## Density across crystals of space group I4/m: finding a suitable candidate

We look among 15 crystals of space group I4/m for one with a density of 8.6 g/cm³, to within 0.2 g/cm³. Each candidate is calculated separately with PBEsol in VASP 6.6.1.

The mean atomic mass is already known for every candidate and is listed below.

| candidate | mean atomic mass (u) |
|---|---|
| ScCd4 | 98.9 |
| Ti4CrN5 | 31.3 |
| Hf4CrN5 | 83.6 |
| La6In8ICl | 119.6 |
| Ti5Te4 | 83.3 |
| La2ReO5 | 68.0 |
| TaInPb2O6 | 80.6 |
| Ca2ScSbO6 | 34.3 |
| Ca2NbBiO6 | 47.8 |
| Zr4CrN5 | 48.7 |
| Nb5Te4 | 108.3 |
| Ni4Mo | 66.1 |
| Cu4TeSe5 | 77.7 |
| Al4Pt | 60.6 |
| Sr2HfTiO6 | 49.8 |

We rely on a trend seen earlier for crystals of space group I4/m: where the mean atomic mass is higher, the density is mostly higher as well. This helps decide which candidate comes next.

1. First up is ScCd4, with a calculated density of 7.9 g/cm³.
2. Since the value is too low, the next choice is Nb5Te4, whose mean atomic mass of 108.3 u is higher. It yields 8.5 g/cm³.

That meets the requirement, and this crystal is the one the search was after. The search took two runs.